Among 11 crystals that contain tantalum, I wanted to find one with a Debye temperature of 561.66 K, allowing 10.00 K. Rather than calculating all of them, I computed the Debye temperature with PBEsol in VASP for one candidate after another. The following table summarises the volume per atom of each candidate, taken from calculations carried out earlier.

```
candidate   structure  volume per atom (Å³)
Sr2ScTaO6       Fm-3m                 13.18
TaMoC2          P-6m2                 10.73
TaAs2            C2/m                 17.69
Sc2TaNbO8        C222                 13.08
TaN            I4_1md                 10.66
Ba2TaBiO6       Fm-3m                 15.84
Ta2W3CN4        P-6m2                 10.44
CsLiTaNbO6        R3m                 13.40
TaMo2C2N        P-3m1                 10.39
Ta2Al5Rh       P4/mmm                 15.50
ZrTa3C4          Pmmm                 11.34
```

To choose among the candidates, I rely on a trend seen in earlier results for crystals that contain tantalum: where the volume per atom is larger, the Debye temperature is mostly lower. The search starts with CsLiTaNbO6. Its Debye temperature is 305.72 K. The result is below the target. Moving to a smaller volume per atom, I took TaMo2C2N, at 10.39 Å³, which gives 560.94 K. The calculation for TaMo2C2N gives 560.94 K, which satisfies the target. I needed two runs in all.